### Finding the thickness of a film with (100) faces that gives TiSi (Cmmm) a chosen mean nearest-neighbour distance

This section finds the thickness of a film with (100) faces at which TiSi (Cmmm) has a mean nearest-neighbour distance of 2.6449 Å, within 0.0020 Å. The runs use WC in SIESTA. The calculations cover only the settings 5.5, 7.3, 9.1 and 10.9 Å.

At 7.3 Å, the first run gives 2.6229 Å.

The value is too low. The direction is not yet known. A second run at 5.5 Å gives 2.6441 Å. The result is close enough to the target. The search took two runs.